The aim is to set the pressure so that CdS (wurtzite) reaches a volume per atom of 26.1 Å³, to within 0.4 Å³. Calculations with r2SCAN in the unnamed plane-wave code are used for this. We can only run the calculations at -2, 0, 1.8, 18, 30, 45 and 60 GPa.

A first calculation at 45 GPa gives 17.2 Å³.

The result so far is too low. Physics gives a guide here: pressure lowers the volume per atom. Following it, we choose 18 GPa and obtain 20.9 Å³.

A linear estimate from the last two points puts the target near -19.9 GPa. We run at -2 GPa, the closest setting on offer, and get 26.3 Å³.

That lies within the tolerance. The search is complete after three runs.